This search looked for the biaxial strain in the (001) plane at which SrTe (rock salt) had a static permittivity of 11.5, within 0.1. All runs used PBEsol in VASP. Only the settings -1.5, 0, +1.5 and +3 % were accessible to the calculations.

At +3 %, the first calculation gave 12.9. The opening run sat at one end of the range of settings, and its result was too high. That left settings on one side only, and the run at 0 % that followed gave 11.5. That met the target: at 0 %, the result was 11.5, after two runs in total.